At which strain along [0001] under uniaxial stress does the uniaxial stress of Mo2TeS3 (P3m1) come to -0.6 GPa, give or take 0.1 GPa? We answer this with PBE+D3(BJ) runs in VASP. The available settings are limited to -1.5, -0.75, +0.75 and +1.5 %, and the answer must be sought among these.

Starting point +0.75 %, result 0.5 GPa.

-0.75 % is the next setting to try, since the current value is too high and more stretching needs more tensile stress. It comes out at -0.6 GPa.

That is within the tolerance, so the search stops here after two runs.